## Results of the net spin moment per atom search over films that contain iron

Here is the search for a net spin moment per atom of 1.13 μB, within 0.08 μB, among 13 films that contain iron. Each candidate was calculated in turn with LDA in CP2K. All structures had been relaxed beforehand with PBE. The table below collects the density of states near the Fermi level of the candidates from earlier calculations.

| candidate | crystal structure | film | DOS within 0.2 eV of the Fermi level (states/eV per atom) |
|---|---|---|---|
| FeCu4(10-11) | R-3m | 6.6 Å | 0.517 |
| FeCo(110) | CsCl type | 4.0 Å | 0.822 |
| AlFe(110) | CsCl type | 4.1 Å | 0.917 |
| FeB(001) | Pnma | 8.0 Å | 0.645 |
| V3Al2Fe5(110) | – | 10 Å, Al at the surface | 0.781 |
| Fe2NiCu(110) | P4/mmm | 3.6 Å | 0.990 |
| Fe2SiGe(100) | P2_1 | 4.6 Å | 0.709 |
| Fe4Ag(111) | – | 8 Å, Ag at the surface | 0.679 |
| FeNi(11-20) | R-3m | 5.0 Å | 1.118 |
| MnFeB8(110) | P2/m | 7.5 Å | 0.334 |
| Fe2Ni(001) | I4/mmm | 5.6 Å | 1.059 |
| FeGe(10-10) | P6/mmm | 5.7 Å | 0.698 |
| Fe3Ge(111) | Cu3Au type | 8.4 Å | 0.783 |

The guide here was a trend from earlier results for films that contain iron, in which a higher density of states near the Fermi level mostly comes with a larger net spin moment per atom.

I started with FeNi(11-20), which gave 1.78 μB. That is too high, so the next candidate needed a lower density of states near the Fermi level: Fe2NiCu(110), with 0.990 states/eV per atom. It gave 1.67 μB. A straight line through the last two results puts the target at a density of states near the Fermi level of about 0.362 states/eV per atom. Of the candidates left, MnFeB8(110) comes nearest (0.334 states/eV per atom), and it gave 0.04 μB. The last two results, joined by a straight line, point to a density of states near the Fermi level of about 0.773 states/eV per atom. Among those left, V3Al2Fe5(110) is closest with 0.781 states/eV per atom. Its result was 0.00 μB. For V3Al2Fe5(110) the result went the opposite way from what the density of states near the Fermi level suggested, so the density of states near the Fermi level is not the only factor. With the result too low, AlFe(110) came next because of its higher density of states near the Fermi level (0.917 states/eV per atom). It gave 1.14 μB. That matches the target of 1.13 μB, so the search among the crystals ended here after five runs.